For BaSrTiNbO6 (P4mm), the biaxial strain in the (001) plane is sought at which the in-plane stress equals -5.9 GPa, with a tolerance of 0.9 GPa. The values are obtained from calculations with SevenNet-0 in SevenNet 0.13.0. Results can be obtained at -2.4, -1.2, +1.2 and +2.4 %, and at no other settings.

The starting point is -2.4 %, which gives -8.5 GPa. It is known that more stretching needs more tensile stress. As the value at this stage is too low, the search proceeds to +1.2 %, which gives 3.5 GPa. A straight line through the last two runs reaches the target at about -1.6 %. The nearest available setting is -1.2 %, which gives -3.9 GPa. Although the results for the adjacent settings -2.4 % and -1.2 % enclose the target of -5.9 GPa, both lie outside the tolerance. Of the two, -1.2 % gives the closer value, -3.9 GPa. On a linear interpolation the target would be reached at about -1.7 %.